This section searches 9 crystals of space group Im-3m that contain iridium for a density of 5.111 g/cm³ within 0.500 g/cm³, calculating one candidate at a time with PBE in VASP. The table below gives the known mean atomic mass of every candidate.

| candidate | mean atomic mass (u) |
|---|---|
| IrC3 | 57.06 |
| GaIr4 | 167.72 |
| RbIr3 | 165.53 |
| KIr3 | 153.94 |
| La3Ir5 | 172.23 |
| Ir3O | 148.16 |
| Al6Ir | 50.59 |
| Al4Ir | 60.03 |
| Sr4Ir | 108.54 |

For crystals of space group Im-3m that contain iridium, previous calculations indicate that the density is mostly higher where the mean atomic mass is higher. The candidates are selected on this basis.

Al6Ir is calculated first and gives 3.263 g/cm³.

The result falls short of the target. The next candidate is therefore Al4Ir, whose mean atomic mass is higher at 60.03 u. Its result is 5.194 g/cm³.

The crystal thus meets the target of 5.111 g/cm³, and no further candidate is examined.